At which share of Ge replaced by Si does the density of Ge5Sn3 (R3) reach 4.7 g/cm³, within 0.1 g/cm³? We answer this with calculations using SevenNet-0 in SevenNet. Runs are available at 0, 20, 60, 80 and 100 % and at no other settings.

To begin, we try 20 %. The result is 5.5 g/cm³.

We are above the target, so we need a second point to see the trend. At 0 % we get 5.8 g/cm³.

The straight line through our last two points crosses the target near 73 %. Running at 80 %, the closest setting, gives 4.7 g/cm³.

This result is close enough to the target, so the search stops after three runs.